Determination of the pressure at which HfTiO4 (I-4m2) attains a given volume per atom

The volume per atom of HfTiO4 (I-4m2) is to be brought to 12.4 Å³, with a tolerance of 0.1 Å³, by varying the pressure. All values are obtained from SevenNet-l3i5 calculations in SevenNet 0.13.0. The settings at which a calculation may be performed are restricted to 0, 2.5, 5 and 10 GPa.

A starting value of 13.0 Å³ is obtained at 0 GPa. The next setting is fixed by the observation that pressure lowers the volume per atom. As the present value is too high, the run is made at 5 GPa. It gives 12.6 Å³. A further step in the same direction is needed. At 10 GPa, the calculation gives 12.3 Å³. This is within the tolerance, and the search is ended. If the results are interpolated, exactly 12.4 Å³ is expected at about 8.33 GPa.